## Picking a crystal by its minimum direct gap: a look at crystals of three elements

Among 12 crystals of three elements, we calculate the minimum direct gap of one candidate at a time with r2SCAN+D3(BJ)-ATM in the unnamed code, looking for one within 0.1 eV of 2.2 eV.

We can start from earlier results, which give the following values of volume per atom for the candidates.

```
candidate         volume per atom (Å³)
GeSbTe3 (R-3)                     33.0
Al2InSb3 (Cm)                     30.9
SiGeO4 (P-42_1m)                   8.5
ZrTi3O8 (Cmmm)                    10.9
ZrTiS6 (Pm)                       19.8
In4As3P (Cmm2)                    27.5
Ga6As5P (P3m1)                    22.1
GaInSe2 (R3m)                     27.1
MgGeN2 (Pna2_1)                   11.6
InOF (Fddd)                       12.6
K2PdC2 (P-3m1)                    23.4
CaCO3 (R-3c)                      12.2
```

For crystals of three elements, earlier results show that volume per atom and minimum direct gap tend to move in opposite directions: a larger volume per atom mostly means a smaller minimum direct gap. We use this to pick the next candidate. The search begins with Al2InSb3, giving 1.3 eV. The value lies below the target. A crystal with a smaller volume per atom should help, so GaInSe2 (27.1 Å³) is next, giving 0.9 eV. GaInSe2 breaks the rule of thumb. Its result lies further from the target, which shows that the volume per atom alone does not decide the outcome. Since the value falls short, we look for a smaller volume per atom and choose ZrTiS6, with 19.8 Å³. Its result is 0.9 eV. Since the value falls short, we look for a smaller volume per atom and choose InOF, with 12.6 Å³. Its result is 2.2 eV. That settles it: this crystal is the one we were after.